# Strain along [0001] under uniaxial stress as a control parameter for the density of ZnSiO3 (R32)

For ZnSiO3 (R32), the strain along [0001] under uniaxial stress is varied until the density comes within 0.006 g/cm³ of 5.164 g/cm³, with each setting calculated in MACE 0.3.16 at the MACE-MPA-0 level. No setting other than -3, -2, -1 and 0 % can be used in a run.

The search is started at 0 %, where 5.119 g/cm³ is found. So far the result is too low. It is known that stretching a crystal usually lowers its density. The search is therefore moved to -1 %, and 5.148 g/cm³ is obtained. The last two runs are joined by a straight line, which meets the target at roughly -1.6 %. A run at -2 %, the nearest available setting, yields 5.178 g/cm³. The search ends without a match. Between -2 % and -1 %, which are neighbours among the available settings, the target of 5.164 g/cm³ is crossed, yet both results fall outside the tolerance. -2 % comes closest, giving 5.178 g/cm³. Linear interpolation places the target at about -1.5 %.

All runs described above are listed in the table below in the order in which they were carried out.

```
strain (%)  density (g/cm³)
0                     5.119
-1                    5.148
-2                    5.178
```